Adjustment of biaxial strain in the (001) plane to reach the required strain normal to the plane of Fe5Co3NiPt (Amm2)

At which biaxial strain in the (001) plane does the strain normal to the plane of Fe5Co3NiPt (Amm2) come to −1.60 %, within 0.30 %? PBEsol calculations in VASP 6.6.1 were used to find out. Runs were possible only at -2, -1, +1 and +2 %.

The search started at +2 %, which gave −3.23 %. Because a crystal that is stretched in a plane usually gets thinner across it, and because the value so far was too low, the search continued with +1 %. This run gave −1.57 %. The result met the target of −1.60 % within the tolerance, so no further runs were made. Interpolation between the runs placed the exact value of −1.60 % at about +1.02 %.